The question was at which biaxial strain in the (001) plane the mean nearest-neighbour distance of Ba2ZrTiO6 (P4mm) would reach 2.139 Å, within 0.005 Å. Calculations with MACE-MPA-0+D3(BJ) in MACE 0.3.16 were used to answer it. Only the settings -3.6, -2.4, -1.2 and 0 % were open to calculation.

The search began at -1.2 %, where the value came out at 2.176 Å. Because stretching a crystal usually moves its atoms apart, and the value up to this point was too high, -3.6 % was taken as the next setting. It yielded 2.130 Å. With the target between the values at -3.6 % and -1.2 %, the search continued at -2.4 %, in between, where it gave 2.153 Å. No setting met the tolerance. The target of 2.139 Å fell between the results for the adjacent settings -3.6 % and -2.4 %, of which -3.6 % came closer with 2.130 Å. Linear interpolation placed the target at about -3.1 %.